In this example, the question is at which strain along [11-20] under uniaxial stress the transverse strain of BaSrO2 (P-6m2) reaches -0.6 %, within 0.1 %. To answer it, we run calculations with PET-MAD-S 1.6 in UPET. In this tutorial, the only settings we can run are -2, -1, +1 and +2 %.

As a first run, we take -1 %. This gives 0.3 %.

So far the value is too high. Since a crystal that is stretched in one direction usually shrinks across it, the next setting should lie on the side this points to, so we try +1 %. It gives -0.3 %.

Using a straight line through the two latest results, the estimate is about +2.0 %. The closest setting we can use is +2 %, and it yields -0.6 %.

Since this lies within the tolerance, no further runs are needed.